To find out which strain along [110] under uniaxial stress gives Zn6SeS5 (P-4m2) a band gap of 1.72 eV, within 0.01 eV, we carry out a series of PBEsol calculations in the unnamed plane-wave code. Calculations are available only at the following settings: 0, +1.5, +3 and +4.5 %.

Starting at +1.5 %, the result is 1.81 eV.

The value is above the target, but a single run does not show the direction, so we try +3 % next and obtain 1.77 eV.

A straight line through the last two runs reaches the target at about +4.9 %. The nearest available setting is +4.5 %, which gives 1.72 eV.

This is close enough to 1.72 eV to end the search, which took three runs in total.